Finding the thickness of a film with (11-20) faces at which SrSi2 (R-3m) reaches a given mean nearest-neighbour distance

Here it is shown how the thickness of a film with (11-20) faces can be found at which the mean nearest-neighbour distance of SrSi2 (R-3m) equals 2.5979 Å to within 0.0050 Å. Each run is a calculation with PET-MAD-S 1.6 in UPET 0.3.1. The choice of settings is limited, since a run can be set up only at 3.9, 5.8, 7.8 and 9.7 Å.

First, the calculation is run at 5.8 Å, giving 2.5527 Å. This value is too low. From a single run it cannot be told in which direction to go, so a second run is made at 7.8 Å. It gives 2.5954 Å. This is within the tolerance, so the search is complete.